For Al3Ag (Cmmm), the aim is to locate the strain along [010] under uniaxial stress at which the volume per atom equals 16.237 Å³ within 0.010 Å³. The runs below were done with PBEsol in GPAW 26.7.0. For this question the available runs cover -0.8, 0, +0.8 and +1.6 % only.

At 0 %, the starting point, the calculation yields 16.311 Å³. The value so far is too high, and since stretching a crystal usually gives it more volume, the next setting to try is -0.8 %, which gives 16.243 Å³. This meets the target: at -0.8 % the value is 16.243 Å³, found after two runs.